Which biaxial strain in the (11-20) plane gives ZnS (wurtzite) a density of 4.35 g/cm³? A result within 0.01 g/cm³ counts as a hit. Runs are made with PBEsol in GPAW. The runs are limited to -3, -1.5, 0, +1.5 and +3 %.

A first run at +3 % gives 4.06 g/cm³.

So far the result is too low. Since stretching a crystal usually lowers its density, we move to +1.5 %. The result is 4.14 g/cm³.

By a straight line through the last two points, the target lies at about −2.4 %. We run at −3 %, the nearest setting. This gives 4.35 g/cm³.

This result matches 4.35 g/cm³ within the tolerance. So the search is complete.

The table below lists all runs described above, in the order in which they were made.

```
strain (%),density (g/cm³)
3,4.06
1.5,4.14
-3,4.35
```